A search over crystals that contain aluminium for a given effective hole mass

We want to find, among 14 crystals that contain aluminium, one with an effective hole mass of 0.60 mₑ, give or take 0.06 mₑ. I calculate the effective hole mass with r2SCAN in VASP for one candidate after the other.

Here is the minimum direct gap of each candidate, as known from earlier calculations:

<table>
<tr><th>candidate</th><th>minimum direct gap (eV)</th></tr>
<tr><td>Sc3AlGaN5 (Cm)</td><td>1.87</td></tr>
<tr><td>Al4InSb5 (Cm)</td><td>1.52</td></tr>
<tr><td>YSc2AlN4 (Pmm2)</td><td>0.75</td></tr>
<tr><td>LaYAl2O6 (P2_1/c)</td><td>4.00</td></tr>
<tr><td>Al2BAsP2 (P3m1)</td><td>0.88</td></tr>
<tr><td>Al3InO6 (Pm)</td><td>2.66</td></tr>
<tr><td>AlGaPN (Pmc2_1)</td><td>0.70</td></tr>
<tr><td>AlN (rock salt)</td><td>6.62</td></tr>
<tr><td>Al4In2P5N (Cm)</td><td>0.31</td></tr>
<tr><td>AlGa3Sb4 (P3m1)</td><td>0.43</td></tr>
<tr><td>AlBAs2 (P-4m2)</td><td>1.03</td></tr>
<tr><td>YAl4N5 (I4/m)</td><td>3.25</td></tr>
<tr><td>Al4SbAs2P (P-42m)</td><td>0.95</td></tr>
<tr><td>Al2InAs3 (Imm2)</td><td>1.63</td></tr>
</table>

Earlier results for crystals that contain aluminium show that those with a larger minimum direct gap mostly have a larger effective hole mass, so I used that to guide the choice.

1. I started with AlGa3Sb4, which gave 0.10 mₑ.
2. That is too low, so the next candidate has a larger minimum direct gap: Al4InSb5, with 1.52 eV. It gave 0.20 mₑ.
3. The linear estimate from the last two results is a minimum direct gap of about 5.88 eV. The remaining candidate nearest to that is AlN, at 6.62 eV, and it gave 0.58 mₑ.

That matches the target of 0.60 mₑ within the tolerance, so this is the crystal I was looking for. It took three runs to find it.